### Searching crystals of space group Immm for a target minimum direct gap

Which of 9 crystals of space group Immm has a minimum direct gap of 2.5 eV, within 0.1 eV? We calculate the minimum direct gap for one candidate at a time, with PBEsol in FLEUR.

The table gives the known mean atomic mass of each candidate.

```
candidate  mean atomic mass (u)
Sc2GaN3                    33.6
K2PdS2                     49.7
Sr2CaF6                    36.6
Sc3In2N5                   43.5
Si2GeSnO8                  31.3
Mg2SnS3                    43.9
K2PdO2                     43.3
Si3GeO8                    23.7
K2PdSe2                    68.5
```

The choice follows a trend from earlier results for crystals of space group Immm: a higher mean atomic mass mostly comes with a smaller minimum direct gap.

First we calculate Mg2SnS3. We get 1.0 eV. Too low. Sc2GaN3 has a lower mean atomic mass, 33.6 u. Its result is 1.7 eV. We need a higher value, so we move to a lower mean atomic mass. Si2GeSnO8 has 31.3 u and gives 2.5 eV. That matches the target of 2.5 eV, and we stop here after three runs.